Which of 8 crystals of space group R3 that contain oxygen has a minimum optical phonon frequency of 152 cm⁻¹, within 3 cm⁻¹? The minimum optical phonon frequency is calculated with SevenNet-0 in SevenNet, one candidate at a time. Earlier calculations provide the volume per atom for each candidate, as listed in the table.

```
candidate  volume per atom (Å³)
Mg2SiGeO6                  9.59
Li2IrReO6                 10.24
Ni3SO6                     9.29
LiInSn2O6                 12.43
Sc3InO6                   12.30
Li2NbPO6                   9.99
ScTiAl2O6                  9.98
TiAl2BiO6                 10.69
```

Among crystals of space group R3 that contain oxygen, earlier results link a larger volume per atom to a lower minimum optical phonon frequency in most cases. This guides the search.

For Li2NbPO6, the first candidate, the minimum optical phonon frequency is 56 cm⁻¹.

This lies below the target. We therefore try Ni3SO6, whose volume per atom is smaller, at 9.29 Å³. Its result is 152 cm⁻¹.

This crystal meets the target of 152 cm⁻¹. No more candidates need testing.